The aim is to find the strain along [0001] under uniaxial stress at which Pr2TiAlO6 (R-3) has a transverse strain of 0.289 %, to within 0.030 %. I use SevenNet-l3i5 in SevenNet. Runs are available at -1, -0.5, +0.5 and +1 % and at no other settings.

My first run is at −0.5 %. It gives 0.140 %. So far the result is too low. Because a crystal that is stretched in one direction usually shrinks across it, the next run used −1 %. It gives 0.281 %. This result lies within the tolerance of the target, and I stop after two runs.